### Crystals that contain lithium: selection by formation energy

Which of 11 crystals that contain lithium has a formation energy of −2.67 eV/atom, within 0.10 eV/atom? Candidates are run in turn with PW91 in SIESTA. The mean nearest-neighbour distance of each candidate is known from earlier calculations and is listed below.

| candidate | mean nearest-neighbour distance (Å) |
|---|---|
| LiTaO3 (R3c) | 1.956 |
| Li2MgSb (P6_3/mmc) | 2.799 |
| Li3LaAg4 (Im-3m) | 2.984 |
| Li2InNi (F-43m) | 2.692 |
| Li2SiO3 (Cmc2_1) | 1.745 |
| LiCr4BiO8 (I-4m2) | 2.035 |
| Li5Zr2 (R-3m) | 2.746 |
| LiHf2InO6 (Pmm2) | 2.026 |
| LiYTi2O6 (Pmn2_1) | 1.937 |
| Li2TaNbO6 (R-3) | 2.003 |
| Li2Al3AuO6 (C2/m) | 1.902 |

For crystals that contain lithium, earlier results link a larger mean nearest-neighbour distance to a mostly higher formation energy. The next candidate is chosen on that basis.

LiTaO3 is calculated first and gives −2.90 eV/atom.

Below target. The next candidate, LiCr4BiO8, has a larger mean nearest-neighbour distance of 2.035 Å and returns −2.01 eV/atom.

By a linear estimate the target corresponds to a mean nearest-neighbour distance of about 1.976 Å. The nearest remaining candidate, Li2TaNbO6 (2.003 Å), gives −2.74 eV/atom.

This crystal meets the target, and no further candidates need to be checked.